This search looks for the shear strain between [100] and [001] that gives MnO2 (P4_2/mnm) a mean nearest-neighbour distance of 1.854 Å. The tolerance is 0.001 Å. Each run uses PBEsol in VASP 6.6.1. Only 0, +2.25, +4.5 and +6.75 % can be used. Other settings are not available for runs.

The search starts at 0 %. The result is 1.867 Å. The first run used the setting at one end of the range. Its value was too high. Only settings on one side remain. The next run uses +4.5 %. It gives 1.854 Å. This is within the tolerance. The search ends.